Goal: a mean nearest-neighbour distance of 2.520 Å for MgSe (zinc blende), within 0.001 Å, by choice of thickness of a film with (110) faces. The runs are done with SevenNet-0+D3(BJ) in SevenNet. Only the settings 6.3, 8.4, 10.5 and 12.6 Å are available for runs.

The search begins at 6.3 Å, with a result of 2.514 Å.

The first result, taken at an end of the range, was too low. This leaves only one direction open. Running with 10.5 Å gives 2.528 Å.

Since the runs at 6.3 Å and 10.5 Å bracket the target, we try 8.4 Å in between and get 2.521 Å.

The result lies within the tolerance, and the target of 2.520 Å is met after three runs.